At which biaxial strain in the (001) plane the density of AlCoBi2O6 (Pmm2) comes to 7.997 g/cm³, within 0.009 g/cm³, is settled here by calculations with rev-vdW-DF2 in VASP 6.6.1. Only the settings -2.4, -1.6, -0.8 and 0 % were available for the runs.

Starting at −0.8 %, the calculation gives 7.877 g/cm³.

It is known that stretching a crystal usually lowers its density. With the present value too low, the next run therefore uses −1.6 %, which yields 7.938 g/cm³.

From a straight line through the last two points, about −2.37 % should reach the target. Running at the nearest setting, −2.4 %, gives 8.001 g/cm³.

The tolerance is satisfied at this point, which concludes the search.

For reference, every run discussed in this section is collected in the following table in chronological order.

```json
[
  {"strain (%)": -0.8, "density (g/cm³)": 7.877},
  {"strain (%)": -1.6, "density (g/cm³)": 7.938},
  {"strain (%)": -2.4, "density (g/cm³)": 8.001}
]
```